# Setting the volume per atom of In2NiS4 (spinel) by strain along [111] under uniaxial stress

This search uses SevenNet-0 in SevenNet to find out at which strain along [111] under uniaxial stress the volume per atom of In2NiS4 (spinel) comes to 20.96 Å³, within 0.01 Å³. Runs can be done only at -2.25, -1.5, -0.75 and 0 %, and at no other settings.

The first run, at 0 %, gives 21.13 Å³. The current value is too high. It is known that stretching a crystal usually gives it more volume, so -0.75 % is the sensible next setting. It gives 21.07 Å³. The last two runs, joined by a straight line, suggest about -2.13 %. At -2.25 %, the nearest setting on offer, the result is 20.96 Å³. That is within tolerance of the target, so the search stops here after three runs.